## Finding the share of Cu replaced by Zn that gives AlGaCu2S4 (I-42m) the lattice parameter c I want

The aim is to locate the share of Cu replaced by Zn for which the lattice parameter c of AlGaCu2S4 (I-42m) comes to 10.752 Å within 0.002 Å, using PET-OMat-S in UPET. Keep in mind that the available settings are limited to 0, 6.25, 10 and 25 %.

A first calculation at 6.25 % comes out at 10.788 Å. The result lies above the target, and a second run at 0 % is needed to see which way the value moves. It comes out at 10.796 Å.

The direction was wrong, so the search turns around to 25 %, where the result is 10.751 Å. That is within the tolerance of the target, so the search stops here.